Calculations with r2SCAN in VASP, performed for one candidate at a time, were used to find which of 10 crystals that contain cadmium has an effective hole mass of 0.56 mₑ, within 0.03 mₑ.

The band gap of each candidate, known from earlier calculations, is listed in the following table.

| candidate | structure | band gap (eV) |
|---|---|---|
| Cd4TeS3 | P-43m | 1.1 |
| Mg2ZnCd2Te5 | R3m | 1.6 |
| Cd3HgPb2Te4Se2 | Cm | 1.1 |
| La2CdS4 | spinel | 1.5 |
| CdPb4Te5 | C2/m | 0.6 |
| Cd12TeSeS10 | P1 | 1.2 |
| ZnCd2HgSe2S2 | Aem2 | 0.8 |
| AlCdNO | Pmc2_1 | 1.1 |
| Cd2PbTe2Se | Cm | 1.4 |
| Mg3CdSi2Ge2N8 | P1 | 2.9 |

Among crystals that contain cadmium, a larger band gap has mostly gone with a larger effective hole mass in earlier results. The search was guided by this relation.

With ZnCd2HgSe2S2 as the first candidate, the effective hole mass is 0.23 mₑ. Next, Cd2PbTe2Se was chosen for its larger band gap of 1.4 eV, since the previous value was too low. It yields 0.54 mₑ. This value for Cd2PbTe2Se, 0.54 mₑ, meets the target, completing the search.